### Adjusting share of Cd replaced by Zn to reach a chosen mean nearest-neighbour distance in Cd2SeS (P-4m2)

This search varies the share of Cd replaced by Zn for Cd2SeS (P-4m2). The target mean nearest-neighbour distance is 2.42 Å, within 0.01 Å. Each run is a calculation with PBE in Quantum ESPRESSO. Runs are possible only at 0, 25, 50, 75 and 100 %.

At 50 %, the first run gives 2.45 Å. Too high. With one run, the way to go is unclear. The second run, at 75 %, gives 2.42 Å. This is within the tolerance. The search ends.